Which of 9 crystals that contain bismuth reaches a longitudinal speed of sound of 3.8 km/s within 0.1 km/s? I address this with PET-MAD-S 1.6 calculations in UPET 0.3.1, one candidate after another. The table gives the mean nearest-neighbour distance of every candidate, as obtained in earlier calculations.

| candidate | structure | mean nearest-neighbour distance (Å) |
|---|---|---|
| Al2Ga2BiSb3 | Pmm2 | 2.680 |
| YPdBi | half-Heusler | 2.894 |
| GaIn2BiSb2 | Cm | 2.738 |
| Al4Bi2SbP | I-42m | 2.536 |
| Mg2CdBi2 | P-3m1 | 2.983 |
| AuPdSnBi | P3m1 | 2.776 |
| Sr3BiN | Pm-3m | 2.827 |
| OsBiP | Pmn2_1 | 2.470 |
| Ca4SnBi | P4mm | 3.202 |

Among crystals that contain bismuth, a larger mean nearest-neighbour distance has mostly gone with a lower longitudinal speed of sound in earlier results, and I rely on this to choose among the candidates. I start with Sr3BiN, whose longitudinal speed of sound comes out as 4.1 km/s. With the result above the target, I move to Mg2CdBi2, whose mean nearest-neighbour distance of 2.983 Å is larger. The calculation gives 2.8 km/s. From a linear estimate based on the last two results, I expect the target near a mean nearest-neighbour distance of 2.863 Å. The nearest remaining candidate is YPdBi, at 2.894 Å, which yields 3.9 km/s. The calculation for YPdBi gives 3.9 km/s and thus meets the target. In total, I needed three runs.